For AlP (zinc blende) we ask which share of P replaced by As gives a lattice parameter a of 5.5742 Å within 0.0100 Å. The answer comes from a series of PBEsol calculations carried out in Quantum ESPRESSO 7.5. Only 0, 25, 50, 75 and 100 % can be chosen as settings for a run.

The starting run at 0 % comes out at 5.4674 Å. With the first run at one end of the range giving too low a value, the search can only continue toward the other end. The next step is 50 %, which yields 5.5718 Å. Since this lies within the tolerance, we stop here.